We look for a crystal among 10 crystals that contain molybdenum with a volume per atom of 12.8 Å³, to within 0.4 Å³. Each candidate is calculated separately, using PBE in VASP.

To guide the choice, here is the mean atomic mass of every candidate, known before the search.

| candidate | structure | mean atomic mass (u) |
|---|---|---|
| MoH3 | P-1 | 24.7 |
| RuMo3 | P-6m2 | 97.2 |
| NbMo3Te8 | P-6m2 | 116.8 |
| PtMo2Te2 | P4/mbm | 128.4 |
| OsMo2 | P6/mmm | 127.4 |
| Cu2Mo | F-43m | 74.3 |
| Ru2Mo | P6_3/mmc | 99.4 |
| MoSi5 | P4/mmm | 39.4 |
| Mo3H | I4/mcm | 72.2 |
| Nb2MoN3 | P-62m | 54.0 |

In earlier results for crystals that contain molybdenum, the volume per atom has mostly been larger where the mean atomic mass is higher, so the mean atomic mass serves as a guide for picking candidates. The first candidate is MoH3, and its volume per atom comes out as 8.8 Å³. Since the value is too low, we pick Nb2MoN3, whose mean atomic mass is higher at 54.0 u. The calculation gives 10.7 Å³. From a straight line through the last two points, the target should lie near a mean atomic mass of 86.4 u. Among the remaining candidates, RuMo3 (97.2 u) is closest, and it yields 15.5 Å³. A linear estimate based on the last two results points to a mean atomic mass of about 72.9 u. The nearest candidate still available is Mo3H, with 72.2 u. It gives 13.6 Å³. At this point the search has run out of useful candidates. Based on what we have computed and on the rule we followed, the wanted crystal should have its mean atomic mass somewhere between 54.0 u and 72.2 u. None of the remaining candidates does. The closest we came was Mo3H, with 13.6 Å³.